**A target maximum zone-centre phonon frequency without LO shift among crystals of space group P6/mmm**

The question is which of 13 crystals of space group P6/mmm reaches a maximum zone-centre phonon frequency without LO shift of 406.8 cm⁻¹, with a tolerance of 40.0 cm⁻¹. PET-MAD-S 1.6 calculations in UPET 0.3.1 test one candidate at a time. The known mean atomic masses of the candidates are listed below.

```
candidate	mean atomic mass (u)
LiInC12	18.99
LaIr3Ge2	143.47
RbC8	20.17
Li2Pd	40.10
WS3	70.00
Ta4Cu3	130.63
BaBi2	185.10
LiHgC12	25.12
LaIr3Si2	128.62
CaW6O18	57.24
NaZn3Al	49.22
LiGa2	48.80
LaIr3Pb2	188.33
```

Earlier results for crystals of space group P6/mmm link mean atomic mass and maximum zone-centre phonon frequency without LO shift: where the mean atomic mass is higher, the maximum zone-centre phonon frequency without LO shift is mostly lower. This rule guides the search.

The search starts with Ta4Cu3, which gives 304.4 cm⁻¹.

The result is too low. Next is LaIr3Si2, whose mean atomic mass is lower at 128.62 u, and it gives 388.2 cm⁻¹.

This crystal is the one that was looked for, so the search ends here.